Target density for Al4TeSe2S (P3m1): search over biaxial strain in the (0001) plane

The aim is to find the biaxial strain in the (0001) plane at which the density of Al4TeSe2S (P3m1) reaches 3.59 g/cm³, within 0.01 g/cm³. This is determined by calculations with PBE+D2 in Quantum ESPRESSO. Runs can be performed at -1.5, -0.75, 0, +0.75 and +1.5 %, and at no other setting.

The first run, at 0 %, gives 3.51 g/cm³.
It is known that stretching a crystal usually lowers its density. As the value was too low, the search moved to −0.75 %, and the result was 3.55 g/cm³.
The linear estimate from the last two runs is about −1.50 %. The run is made at −1.5 %, the nearest available setting, and gives 3.58 g/cm³.
The deviation from the target is within the tolerance. The search therefore ends.